# Locating the biaxial strain in the (0001) plane at which HfSiC2 (P6_3mc) attains a prescribed minimum direct gap

This section follows a search for the biaxial strain in the (0001) plane that gives HfSiC2 (P6_3mc) a minimum direct gap of 1.644 eV, within 0.020 eV, the minimum direct gap being calculated with HSE06@PBE in GPAW. The geometries on which these values rest were obtained earlier by relaxation with PBEsol. The search is confined to the settings -2.25, -1.5, -0.75 and 0 %, since these are the only ones at which a run can be made.

We begin at -2.25 %, where the calculation gives 1.361 eV.

The search began at an end of the available settings, where the result proved too low. With every remaining option on the opposite side, the natural next step was -1.5 %, and it produced 1.500 eV.

The last two runs, joined by a straight line, suggest that the target is reached at about -0.72 %. We therefore take -0.75 %, the nearest setting, and obtain 1.645 eV.

The value is within the tolerance, so the search stops at this point.